The aim is to find, among 9 crystals that contain magnesium, one with a band gap of 5.0 eV, to within 0.2 eV. Candidates are calculated one after another with PBE+D3, using CP2K. From previous calculations, the mean nearest-neighbour distances of the candidates are:

```json
[
  {"candidate": "Mg3As2 (Pn-3m)", "mean nearest-neighbour distance (Å)": 2.6803},
  {"candidate": "MgCO3 (R-3c)", "mean nearest-neighbour distance (Å)": 1.4690},
  {"candidate": "MgCdSe2 (I-42d)", "mean nearest-neighbour distance (Å)": 2.5998},
  {"candidate": "Sr2MgCu2Bi2O8 (I4/mmm)", "mean nearest-neighbour distance (Å)": 2.1658},
  {"candidate": "CaMgC2O6 (R-3)", "mean nearest-neighbour distance (Å)": 1.4906},
  {"candidate": "Ca2Li2Mg2O5 (P-3m1)", "mean nearest-neighbour distance (Å)": 2.1585},
  {"candidate": "Ba3Mg2ZnB3O9F3 (R3)", "mean nearest-neighbour distance (Å)": 1.7690},
  {"candidate": "MgCdO2 (P4/mmm)", "mean nearest-neighbour distance (Å)": 2.2876},
  {"candidate": "Ba3CaMg2B3O9F3 (R3)", "mean nearest-neighbour distance (Å)": 1.7823}
]
```

For crystals that contain magnesium, earlier results suggest that mean nearest-neighbour distance and band gap move in opposite directions: a larger mean nearest-neighbour distance usually means a smaller band gap. This is how the candidates are chosen.

1. Candidate 1 is MgCdO2. The calculation gives 0.3 eV.
2. Since the value lies below the target, we take MgCO3, whose mean nearest-neighbour distance is smaller at 1.4690 Å. Its result is 4.9 eV.

That matches the target 5.0 eV within the tolerance, and the search ends after two runs.